At which biaxial strain in the (010) plane does the volume per atom of TaNbAsP (Imm2) come to 16.116 Å³, within 0.030 Å³? We answer this with optB86b-vdW calculations in VASP. At present, runs can be done only at -3.6, -2.4, -1.2 and 0 %.

The first run, at 0 %, gives 16.725 Å³. It is known that stretching a crystal usually gives it more volume. With the value too high, the next setting is -2.4 %, and it gives 16.304 Å³. A linear estimate from the last two runs puts the target near -3.5 %. We run at -3.6 %, the closest available setting, and get 16.101 Å³. This is within tolerance of the target, so the search ends.

Each run from this report appears below in the sequence in which it was made.

```
strain (%)	volume per atom (Å³)
0	16.725
-2.4	16.304
-3.6	16.101
```